You wanted to know what pressure brings the volume per atom of SrRuO3 (cubic perovskite) to 12.246 Å³, give or take 0.040 Å³. I ran PET-OMat-S calculations in UPET 0.3.1 to find out. The set-up only allows runs at 0, 3, 6 and 12 GPa, so I can't check any intermediate values.

At 0 GPa, the starting point, the result was 12.510 Å³.

Because pressure lowers the volume per atom, a value that is too high tells you which side of the range to search. I therefore went to 6 GPa and got 12.058 Å³.

A straight line through the last two runs reaches the target at about 3.5 GPa. The nearest available setting is 3 GPa, which gave 12.271 Å³.

That falls within the tolerance, so no further runs were needed.